The target is a volume per atom of 12.28 Å³ ± 0.02 Å³ for Fe3CoNi5Pt3 (Pmm2). The required biaxial strain in the (001) plane is found from PBE runs in VASP. The accessible settings are restricted to -2.25, -1.5, -0.75 and 0 %.

A first calculation at 0 % yields 12.47 Å³. The result so far is too high. Given that stretching a crystal usually gives it more volume, −1.5 % is run next and yields 12.31 Å³. Continuing beyond the last setting to −2.25 % gives 12.22 Å³. Settings −2.25 % and −1.5 % are neighbours whose results enclose the target of 12.28 Å³. Neither is within tolerance, so no setting qualifies. The closest result, 12.31 Å³, comes from −1.5 %. A linear estimate places the target at about −1.75 %.